Search among crystals of three elements for a given maximum zone-centre phonon frequency without LO shift

Target: a maximum zone-centre phonon frequency without LO shift of 768 cm⁻¹, within 20 cm⁻¹, among 15 crystals of three elements. Each candidate is calculated in turn with PBE in the unnamed code.

Known bulk modulus of the candidates, from previous calculations:

| candidate | structure | bulk modulus (GPa) |
|---|---|---|
| LiBiO3 | R-3c | 105.55 |
| Li2SnF6 | P-31m | 54.66 |
| Sc3In2N5 | I4/mmm | 181.17 |
| In5AsN4 | Imm2 | 98.25 |
| HgPd3C | Pm-3m | 164.75 |
| Si4GeSn | P3m1 | 69.92 |
| Ru2SiGe | P2_1 | 187.41 |
| GaInSb2 | P3m1 | 39.53 |
| CaBe3O4 | I-42m | 145.61 |
| In4NiAg | I422 | 65.98 |
| MgAlAu2 | P6_3/mmc | 99.52 |
| Cd3Ni3Au2 | Pmmm | 117.88 |
| HfGeO4 | P2_1/c | 201.46 |
| GaIn5Pt3 | I-4m2 | 92.24 |
| SiSn3C4 | P-43m | 142.82 |

Among crystals of three elements, a higher bulk modulus has mostly gone with a higher maximum zone-centre phonon frequency without LO shift in earlier results. The choice is guided by this.

The search starts with Cd3Ni3Au2, for which a maximum zone-centre phonon frequency without LO shift of 189 cm⁻¹ is obtained.

The result is too low, so a crystal with a higher bulk modulus is taken next: HfGeO4, with 201.46 GPa. It gives 766 cm⁻¹.

The crystal sought has been found.